## Selecting from crystals of space group R-3m by their volumes per atom

This section searches 13 crystals of space group R-3m for a crystal with a volume per atom of 14.180 Å³, to within 0.300 Å³. Each candidate in turn is calculated in MACE with MACE-MPA-0.

For every candidate the mean atomic mass is known in advance. The values are given below.

| candidate | mean atomic mass (u) |
|---|---|
| Hg2SeS | 128.05 |
| Ti3V2CN4 | 31.35 |
| Hf5P4C | 102.84 |
| RuMoN2 | 56.26 |
| Li3NbFe3O8 | 27.28 |
| YZnPO | 50.31 |
| Zr3NbC2N2 | 52.33 |
| FeCoSi4 | 37.85 |
| CoCuSi4 | 39.14 |
| AlIr | 109.60 |
| MgIn2N2 | 56.39 |
| Mg6SnO7 | 26.90 |
| TaW | 182.39 |

Among crystals of space group R-3m, a higher mean atomic mass has mostly gone together with a larger volume per atom in earlier results, and the search makes use of this.

We begin with Hg2SeS, which gives 23.260 Å³.

Above the target as it is, this result calls for a crystal with a lower mean atomic mass. The choice falls on Li3NbFe3O8, with 27.28 u, which gives 10.829 Å³.

The linear estimate from the last two results is a mean atomic mass of about 54.44 u. Closest to this among those left is RuMoN2 at 56.26 u, giving 10.068 Å³.

Against expectation, the calculation for RuMoN2 leads away from the target. Since the mean atomic mass does not account for everything, more candidates have to be tried. Since the value falls short of the target, the search moves to AlIr, whose mean atomic mass of 109.60 u is higher. Its result is 14.119 Å³.

With this result inside the tolerance, the search among the crystals stops here.